For SnSiO4 (Cmmm), the strain along [100] under uniaxial stress was sought at which the transverse strain equalled 0.377 % to within 0.030 %. The runs used PBEsol in VASP. Only the settings -1.6, -0.8, +0.8 and +1.6 % were available for the runs.

The first run, at +1.6 %, gave −0.326 %. At this point the result was too low. It is known that a crystal that is stretched in one direction usually shrinks across it. The search therefore moved to −0.8 %, which gave 0.178 %.

A straight line through the last two runs reached the target at about −1.75 %. The nearest setting available was −1.6 %, which gave 0.367 %. This met the tolerance, and no further runs were needed. In total, three runs were made.